We want the number of layers that brings the ionisation energy of SnS2 (CdI2 type) to 6.87 eV. A deviation of up to 0.01 eV is accepted. The runs use rVV10, in VASP. Runs are only possible at 1, 2, 3 and 4 layers.

We start at 3 layers. The result is 6.77 eV. That is too low. One run cannot show which way to go, so we try a second setting, at 4 layers. It gives 6.72 eV. This is worse, not better. So we switch to the other side, at 2 layers. There the value is 6.87 eV. This is within the tolerance, so the search ends.